### Setting the mean nearest-neighbour distance of SiSn3 (P3m1) through the strain along [0001] under uniaxial stress

At what strain along [0001] under uniaxial stress does the mean nearest-neighbour distance of SiSn3 (P3m1) reach 2.690 Å, to within 0.001 Å? This is answered with a series of PET-OMat-S calculations in UPET 0.3.1. Runs are possible at -2.25, -1.5, -0.75 and 0 % and at no other setting.

At 0 %, the initial run yields 2.701 Å. Because stretching a crystal usually moves its atoms apart and the current value is too high, the workflow selects -0.75 % as the next setting. It returns 2.695 Å. Drawing a straight line through the two most recent points suggests about -1.37 %. The closest setting that can be used is -1.5 %, yielding 2.690 Å. The result is close enough to 2.690 Å, and the search stops here after three runs.